Our aim was to tune the biaxial strain in the (001) plane until the density of FeCo2Pd (P2_1/m) came within 0.01 g/cm³ of 9.93 g/cm³. All runs were done in VASP 6.6.1 with PBEsol. Our choice was restricted to the settings we could actually run, which were -2.25, -1.5, -0.75 and 0 %.

We started at 0 % and got 9.86 g/cm³. So far the value is too low. We know that stretching a crystal usually lowers its density, so the next step was -0.75 %, which gave 9.89 g/cm³. The linear estimate from the last two runs is about -1.75 %. We used -1.5 %, the nearest available setting, which gives 9.93 g/cm³. That lies within the tolerance of the target, so no more runs are needed.